The task is to find, among 12 crystals that contain hydrogen, a crystal whose minimum direct gap is 3.26 eV, allowing a deviation of 0.07 eV. We calculate the candidates one after another with r2SCAN in VASP. Earlier calculations have already given the volume per atom of every candidate. These values are collected in the following table.

```
candidate,structure,volume per atom (Å³)
K3SiH7,P4/mbm,13.8
K2PdH4,I4/mmm,18.4
Li4HN,I4_1/a,9.5
ZrTeH2O6,R-3,9.2
CaH2,rutile,15.7
GaHO2,Pnnm,7.7
AgHF2,R-3m,13.9
CsRbH2,P4/mmm,30.1
RbKH2,P4/mmm,25.0
KLiH2O2,P-4m2,11.5
Na2InH4ClO4,P4/nmm,13.0
Na2PtH6,Fm-3m,10.6
```

Within crystals that contain hydrogen, earlier results show that the minimum direct gap is mostly smaller when the volume per atom is larger. This observation guides the choice that follows.

We begin with Na2InH4ClO4. Its minimum direct gap comes out as 4.11 eV.

Because this is too high, the next run is for K2PdH4, a crystal with a larger volume per atom (18.4 Å³). It yields 3.03 eV.

The last two results define a straight line, which reaches the target at a volume per atom of approximately 17.2 Å³. The remaining candidate nearest to this is CaH2, with 15.7 Å³, and it gives 3.30 eV.

This crystal therefore meets the target of 3.26 eV, and the search is complete. It took three runs.